## Targeting a given effective electron mass within crystals of four elements

Calculations with PBEsol in VASP were performed for one candidate at a time, to identify which of 15 crystals of four elements has an effective electron mass of 0.20 mₑ within 0.03 mₑ. The minimum direct gap of each candidate, taken from earlier calculations, is listed below.

| candidate | minimum direct gap (eV) |
|---|---|
| ScInCu2O4 (P312) | 1.3 |
| MgCd3Se2S2 (Amm2) | 1.1 |
| Al2GaSb2P (Imm2) | 0.5 |
| Cd3Pb3SeS5 (P3m1) | 0.9 |
| ZrCdAu6Se6 (R3) | 0.6 |
| Li3NbTe3S (R3m) | 2.0 |
| BaHfGa2O6 (P4/mmm) | 2.5 |
| CsCdP3O6 (R3) | 3.3 |
| Y6ScInN8 (C2/m) | 0.7 |
| Zn5HgTe5S (Cm) | 0.5 |
| MgZn3Te2Se2 (Pm) | 1.0 |
| KNaGeF6 (F-43m) | 6.0 |
| BaSr2Hf3O9 (P4/mmm) | 3.9 |
| Sr2Mg3As2O2 (I4/mmm) | 1.3 |
| CuSeCN (R3m) | 2.0 |

For crystals of four elements, earlier results indicate that the effective electron mass tends to be larger when the minimum direct gap is larger. This was used to select the next candidate. The calculation for Y6ScInN8, taken first, yields 0.26 mₑ. The value lies above the target. Al2GaSb2P, whose minimum direct gap is smaller at 0.5 eV, was calculated next and gives 0.18 mₑ. With this result within the tolerance, the search is complete. It required two runs.